## Screening crystals of three elements by effective hole mass

We ask which of 15 crystals of three elements has an effective hole mass of 1.64 mₑ, within 0.05 mₑ. We compute the effective hole mass for one candidate at a time with PBE in FLEUR MaX-R8.1. All structures had been relaxed with LDA before these calculations. Known values of the minimum direct gap, from earlier calculations, are listed for each candidate in the table.

```
candidate,minimum direct gap (eV)
MgHgS2 (R3m),0.853
ZrTi3O8 (Cmmm),2.180
Mg2ZnO3 (P-3m1),3.489
HfPtSn (half-Heusler),1.908
Cs2ICl (R-3m),4.253
CdPbTe2 (P3m1),1.445
LuNbO4 (P-4m2),1.960
NaLi2As (Heusler),1.986
Mg5SeS4 (I4/mmm),2.763
YAlO3 (P3m1),3.354
FeRuS4 (P2/m),1.152
CdZnS2 (P-4m2),1.598
Zn3Te2Se (P3m1),0.792
SrCaO2 (R-3m),3.561
K3ICl2 (P-6m2),3.565
```

In earlier results for crystals of three elements, a larger minimum direct gap usually accompanies a larger effective hole mass. Candidates are chosen with this in mind.

NaLi2As is calculated first. The result is 0.29 mₑ. The value lies below the target, so we move to a larger minimum direct gap. Cs2ICl has 4.253 eV and gives 1.63 mₑ. This lies within the tolerance, so this crystal is the one looked for.